# Which pressure brings the mean nearest-neighbour distance of Hf2TiPb3O9 (P4/mmm) to a set value?

For Hf2TiPb3O9 (P4/mmm), find the pressure that gives a mean nearest-neighbour distance of 2.154 Å, to within 0.003 Å. You compute each setting with MS2 in VASP 6.6.1. You can run the calculation only at 0, 4, 8 and 12 GPa.

Run one uses 0 GPa and returns 2.162 Å. The current value is too high. From physics we know that pressure usually brings the atoms closer together, so 8 GPa is the sensible next choice. It yields 2.135 Å.

A linear estimate from the last two runs points to about 2.4 GPa. You take the closest setting, 4 GPa, and get 2.148 Å. None of the available settings works. The results for 0 GPa and 4 GPa enclose the target of 2.154 Å, and both lie outside the tolerance. Of the two, 4 GPa comes closest with 2.148 Å. A linear estimate places the target at about 2.3 GPa.